### Share of N replaced by As as a control on the lattice parameter c of GaIn3N4 (Pm)

The study seeks the share of N replaced by As at which GaIn3N4 (Pm) has a lattice parameter c of 8.3063 Å, within 0.0900 Å. We run PBEsol in SIESTA to find it. Runs are available at 0, 25, 50, 87.5 and 100 % and at no other setting.

The first run, at 100 %, gives 10.1402 Å. The opening run at the edge of the range returns a value above the target. That leaves settings on one side only, and 50 % comes next, with a result of 9.1091 Å.

Drawing a straight line through the last two results places the target near 11 %. We take 0 %, the nearest setting we can use, and obtain 8.2696 Å. That meets the target of 8.3063 Å within the tolerance, and the search stops after three runs.